The task is to find the pressure that gives CsHf2InO6 (P4/mmm) a minimum direct gap of 1.82 eV. The result may differ from the target by 0.01 eV. Each run uses HSE06@PBE in GPAW. The geometries come from an earlier relaxation with PBE, a separate method. We can run calculations at the following settings only: 0, 3, 6 and 9 GPa.

At 0 GPa, the first run gives 1.67 eV. The first run was made at a setting at one end of the range, and its value was too low, so only settings on one side remain. The next run therefore uses 3 GPa, which gives 1.75 eV.

A straight line through the two latest runs suggests about 5.6 GPa. The run is made at 6 GPa, the closest available setting. It gives 1.82 eV. This value is close enough to 1.82 eV. The search ends after three runs.